Screening crystals of space group Pmn2_1 by mean nearest-neighbour distance

There are 13 crystals of space group Pmn2_1 to choose from, and the aim is a mean nearest-neighbour distance of 2.501 Å, within 0.020 Å. Each candidate's mean nearest-neighbour distance is computed separately at the PET-MAD-S 1.6 level in UPET 0.3.1.

The table below gives the mean atomic mass of each candidate, which is known in advance.

\begin{tabular}{lr}
\hline
candidate & mean atomic mass (u) \\
\hline
GeSn2C & 80.5 \\
SnSiO4 & 35.1 \\
Pt2SiSn & 134.2 \\
Ga2InSbAsP & 80.3 \\
HfTiNi2Sn2 & 96.9 \\
CaMgF4 & 23.4 \\
TiIrSi2 & 74.1 \\
ZnSiP2 & 38.9 \\
Ag3PSe4 & 83.8 \\
AlCd2AgS4 & 61.0 \\
SrMgF4 & 31.3 \\
IrTeSe & 132.9 \\
PdPtGe2 & 111.7 \\
\hline
\end{tabular}

For crystals of space group Pmn2_1, previous results indicate that the mean nearest-neighbour distance tends to be larger when the mean atomic mass is higher. This tendency informs which candidate is tried. Starting with Ga2InSbAsP, one obtains a mean nearest-neighbour distance of 2.479 Å. The value lies below the target, and Ag3PSe4, whose mean atomic mass of 83.8 u is higher, is tried next. The result is 2.374 Å. Against expectation, Ag3PSe4 lies further from the target than before, which shows that the mean atomic mass alone does not decide the outcome. We proceed with the search. As the result falls short of the target, the next candidate should have a higher mean atomic mass. PdPtGe2, with 111.7 u, yields 2.492 Å. As the value lies within the tolerance of the target, this crystal is the one sought, found after three runs.